Here it is shown how one of 16 crystals of space group P-1 that contain oxygen can be found with a volume per atom within 0.400 Å³ of 7.003 Å³. Each calculation is made with rev-vdW-DF2 in VASP and covers a single candidate.

For all candidates, the mean atomic mass is known in advance. It is given in the table below.

```
candidate    mean atomic mass (u)
GePb5O8                        88
AsP2H5O10                      17
CuSiH12N2O6                    10
Al2Ge4O11                      31
CuSnH12N2O6                    14
PbC2O4                         42
P3H5O10                        14
SnPb5O8                        92
CuGeH12N2O6                    12
SiPb5O8                        85
In2Ge4O11                      41
Sn5PbO8                        66
As3H5O10                       22
As2PH5O10                      19
AuO2F6                         38
Ga2Ge4O11                      36
```

For crystals of space group P-1 that contain oxygen, the mean atomic mass and the volume per atom have mostly risen together in earlier results: a higher mean atomic mass went with a larger volume per atom. The next candidate is chosen on this basis.

The search is started with PbC2O4. Its volume per atom comes out as 13.166 Å³.

A lower mean atomic mass should bring the value down, so CuSiH12N2O6 is chosen, with 10 u. Its result is 6.826 Å³.

This result lies within the tolerance, and the search among the crystals is stopped here after two runs.